**A screen of point defects in crystals that contain oxygen for a chosen change in volume per atom**

The task was to find a crystal with a change in volume per atom of 2.63 %, within 0.10 %, among 11 point defects in crystals that contain oxygen. Calculations used SevenNet-l3i5 in SevenNet 0.13.0, one crystal after another. The distance to the site's neighbours of every candidate was already known from earlier calculations. Here they are.

<table>
<tr><th>candidate</th><th>crystal structure</th><th>defect</th><th>mean distance to neighbours (Å)</th></tr>
<tr><td>IrO2</td><td>P4_2/mnm</td><td>Cl-doped, cell of 24 atoms</td><td>2.185</td></tr>
<tr><td>ZrTiO4</td><td>C2/m</td><td>F-doped, cell of 36 atoms</td><td>2.150</td></tr>
<tr><td>Li2TaNbO6</td><td>R3</td><td>Mo-doped, cell of 40 atoms</td><td>2.008</td></tr>
<tr><td>TaNbO5</td><td>P2_1/m</td><td>5% N</td><td>2.039</td></tr>
<tr><td>SiGeSn2O8</td><td>Imm2</td><td>16.7% Bi</td><td>2.181</td></tr>
<tr><td>MgZnO2</td><td>Cm</td><td>Cu-doped, cell of 32 atoms</td><td>2.027</td></tr>
<tr><td>MgZnSn2O6</td><td>R3</td><td>Bi-doped, cell of 40 atoms</td><td>2.302</td></tr>
<tr><td>LiNbO2</td><td>P6_3/mmc</td><td>Ca-doped, cell of 32 atoms</td><td>2.252</td></tr>
<tr><td>NaLiAl2O4</td><td>C2/m</td><td>Ag-doped, cell of 32 atoms</td><td>2.370</td></tr>
<tr><td>BPO4</td><td>I-4</td><td>Si-doped, cell of 30 atoms</td><td>1.629</td></tr>
<tr><td>CdSnO3</td><td>Pnma</td><td>Bi-doped, cell of 40 atoms</td><td>2.226</td></tr>
</table>

Earlier results for point defects in crystals that contain oxygen showed a pattern. Those with a larger distance to the site's neighbours mostly had a larger change in volume per atom. This guided the choice.

The search began with Cu-doped MgZnO2, which gave 0.01 %. The value fell short, so we moved to a larger distance to the site's neighbours. Ag-doped NaLiAl2O4, at 2.370 Å, gave 2.64 %. This was the one. It met the target of 2.63 %, and the search ended after two runs.